## Finding the biaxial strain in the (001) plane that gives Al4As3P (Pmm2) a target mean nearest-neighbour distance

Task: find the biaxial strain in the (001) plane at which the mean nearest-neighbour distance of Al4As3P (Pmm2) reaches 2.435 Å, within 0.001 Å. Each run calculates the mean nearest-neighbour distance with r2SCAN in VASP. Calculations can be run at 0, +0.75, +1.5 and +2.25 % and at no other settings.

Run 1 at 0 %: 2.416 Å. With the value too low, the search moves toward +1.5 % because stretching a crystal usually moves its atoms apart. That run gives 2.429 Å. From a straight line through the last two results, the target lies near +2.19 %. At +2.25 %, the closest available setting, the result is 2.435 Å. The run at +2.25 % gives 2.435 Å, which meets the target of 2.435 Å. The search took three runs.

Each run from this workflow appears below, in the sequence in which it was made.

```
strain (%),mean nearest-neighbour distance (Å)
0,2.416
1.5,2.429
2.25,2.435
```